Here are 9 crystals that contain tantalum. We want one whose density comes to 6.3 g/cm³, within 0.1 g/cm³. Candidates are calculated one after another with r2SCAN+D3(BJ) in VASP 6.6.1. For every candidate, the mean atomic mass is already known:

\begin{tabular}{lrr}
\hline
candidate & structure & mean atomic mass (u) \\
\hline
TaSnS4 & P3m1 & 71 \\
TaSnSe4 & P-3m1 & 103 \\
TaMoSe2S2 & P-6m2 & 83 \\
TaNbTe2S2 & P3m1 & 99 \\
Ta3NbS8 & R3m & 74 \\
TaMo3S8 & Pmm2 & 60 \\
ZrHf2TaSe8 & P2/m & 105 \\
TiTaTe2S2 & P-6m2 & 91 \\
TaWSeS3 & P3m1 & 90 \\
\hline
\end{tabular}

The choice of candidates draws on a trend seen in crystals that contain tantalum. There, a higher mean atomic mass mostly goes with a higher density.

The first calculation is for TaSnS4. It yields 5.6 g/cm³. That is too low, so the next candidate should have a higher mean atomic mass. The choice is TaMoSe2S2, whose mean atomic mass is 83 u. It gives 6.9 g/cm³. A linear estimate from the last two results points to a mean atomic mass near 77 u. The closest remaining candidate is Ta3NbS8, with 74 u. Its result is 6.3 g/cm³. The result falls within the tolerance. This is the crystal the search set out to find.